Which of the crystals of three elements reaches the target density

We ask which of 12 crystals of three elements has a density of 3.558 g/cm³, within 0.100 g/cm³, and calculate the density one candidate at a time with PBE+D3(BJ) in GPAW.

For every candidate, we know the mean atomic mass in advance, as the table shows.

| candidate | structure | mean atomic mass (u) |
|---|---|---|
| SrIF | P4/nmm | 78 |
| CuAgF4 | P2_1/c | 41 |
| BaMg2P2 | P-3m1 | 50 |
| Al8Se5S3 | Cm | 44 |
| BiSbTe3 | P2_1/m | 143 |
| Al2SbP | P-4m2 | 52 |
| MoSeS | R3m | 69 |
| LuVS6 | Pm | 52 |
| In2PI | P3m1 | 97 |
| Mg2SeS | P3m1 | 40 |
| NbSnS4 | P-6m2 | 57 |
| NbSn2Se6 | C2/m | 89 |

The choice follows a trend in earlier results for crystals of three elements: a higher mean atomic mass usually comes with a higher density.

The search starts with SrIF and yields 4.919 g/cm³. The result exceeds the target. We therefore pick BaMg2P2, whose mean atomic mass is lower at 50 u, and obtain 3.379 g/cm³. Too low. The next candidate, Al2SbP, has a higher mean atomic mass (52 u) and yields 3.531 g/cm³. With this result the search finds its crystal and stops after three runs.